## Biaxial strain in the (001) plane required for a target mean nearest-neighbour distance in Fe2Co3Ni3 (Pmmm)

The question considered is which biaxial strain in the (001) plane brings the mean nearest-neighbour distance of Fe2Co3Ni3 (Pmmm) to 2.448 Å, with a tolerance of 0.001 Å. It is answered by PBEsol calculations in VASP. Results exist for the settings 0, +1.5, +3 and +4.5 % only. Intermediate settings were not computed.

The search begins at +3 %, where the result is 2.438 Å. The value is too low, and a single point does not indicate the direction of change. A second run at 0 % gives 2.448 Å. This is within the tolerance, and the search ends here.